Screening of bismuth-doped crystals by change in volume per atom

This entry records a search among 15 bismuth-doped crystals for one with a change in volume per atom of 1.96 %, to within 0.20 %. Candidates are calculated one after another using PET-OMat-S in UPET. Earlier calculations provide the distance to the site's neighbours for every candidate, as given in the following table.

| candidate | crystal structure | defect | mean distance to neighbours (Å) |
|---|---|---|---|
| Al2CdS4 | spinel | Bi-doped, cell of 28 atoms | 2.654 |
| Cu2HgSiTe4 | I-42m | Bi-doped, cell of 32 atoms | 2.713 |
| MoSi2 | P6_222 | Bi-doped, cell of 27 atoms | 2.776 |
| Si3Ge5 | P3m1 | Bi-doped, cell of 72 atoms | 2.693 |
| KMgF3 | cubic perovskite | Bi-doped, cell of 35 atoms | 2.320 |
| ZrTi3N4 | Cmmm | Bi-doped, cell of 32 atoms | 2.354 |
| HfC | rock salt | Bi-doped, cell of 32 atoms | 2.438 |
| ZrC | rock salt | Bi-doped, cell of 32 atoms | 2.475 |
| Si2GeC | P3m1 | Bi-doped, cell of 36 atoms | 2.590 |
| Ge2SiN4 | P2_1/m | Bi-doped, cell of 28 atoms | 2.118 |
| In4CuAg3Te8 | P-4 | Bi-doped, cell of 32 atoms | 2.850 |
| Sn2TeSe | R-3m | Bi-doped, cell of 28 atoms | 3.133 |
| NbP2O7 | Pa-3 | Bi-doped, cell of 40 atoms | 2.331 |
| Si2GeN4 | Cc | Bi-doped, cell of 28 atoms | 2.160 |
| Cu2HgSnS4 | I-42m | Bi-doped, cell of 32 atoms | 2.677 |

Earlier results for bismuth-doped crystals show that those with a larger distance to the site's neighbours mostly have a smaller change in volume per atom. This trend guides the choice of candidates here. Starting with Bi-doped ZrTi3N4, the result was 2.80 %. Too high. Following the rule of thumb, Bi-doped ZrC was chosen next for its larger distance to the site's neighbours of 2.475 Å, and it gave 1.68 %. Drawing a straight line through the previous two results pointed to a distance to the site's neighbours of about 2.445 Å. Among those left, Bi-doped HfC (2.438 Å) was closest. Its result was 1.96 %. This identifies the crystal in question, and no further candidates were examined.